For CrW3C2N2 (Fmm2), the question is which biaxial strain in the (001) plane gives a strain normal to the plane of 0.997 %, to within 0.100 %. It is answered with PBE calculations in CP2K 2026.2. Calculations are restricted to -2.4, -1.2, +1.2 and +2.4 %, with no values in between.

The search starts at +2.4 %, which gives -1.204 %. So far the value is too low. It is known that a crystal that is stretched in a plane usually gets thinner across it. Accordingly, -1.2 % is tried next and gives 0.664 %. A linear estimate from the last two runs puts the target near -1.8 %. The closest setting available, -2.4 %, gives 1.384 %. The search ends without a match. The target of 0.997 % falls between the results for neighbouring settings -2.4 % and -1.2 %, yet both miss the tolerance. -1.2 % comes closest, with 0.664 %, and linear interpolation puts the target near -1.8 %.